**On the choice of strain along [0001] under uniaxial stress for a specified volume per atom in AlAgO2 (R-3m)**

Calculations with PBEsol, carried out in VASP, are used to find the strain along [0001] under uniaxial stress at which AlAgO2 (R-3m) has a volume per atom of 10.775 Å³, to within 0.010 Å³. At settings other than -3.6, -2.4, -1.2 and 0 %, no runs could be done.

The search begins at 0 %, where the result is 10.953 Å³. The current result is too high, and stretching a crystal usually gives it more volume. This fixes the side on which the next setting is chosen. At -2.4 % the calculation gives 10.802 Å³. The direction was correct, the step too small. Continuing to -3.6 % gives 10.737 Å³. The search ends without a setting that satisfies the tolerance. The results for -3.6 % and -2.4 %, which are neighbours in the available range, enclose the target of 10.775 Å³. The closer one belongs to -2.4 % and equals 10.802 Å³. The linear estimate for the target is -2.9 %.